**Adjusting the biaxial strain in the (010) plane to obtain a chosen minimum direct gap for AlGa6InN8 (Pm)**

To find the biaxial strain in the (010) plane at which AlGa6InN8 (Pm) has a minimum direct gap of 1.868 eV, within 0.020 eV, a series of r2SCAN calculations was run in the unnamed plane-wave code. Only the settings -1, -0.5, 0, +0.5 and +1 % were available for the runs.

A first calculation at 0 % returns 1.906 eV. As the result is too high and the direction of change is not yet known, we try -1 % next and obtain 2.058 eV. The last step went the wrong way, so the next run is at +0.5 %, on the other side. It gives 1.827 eV. Both neighbouring settings, 0 % and +0.5 %, miss the tolerance, although the target of 1.868 eV lies between their results. The search therefore reports 0 % as the closest, with 1.906 eV. Interpolating linearly between the two results gives an estimate of about +0.24 %.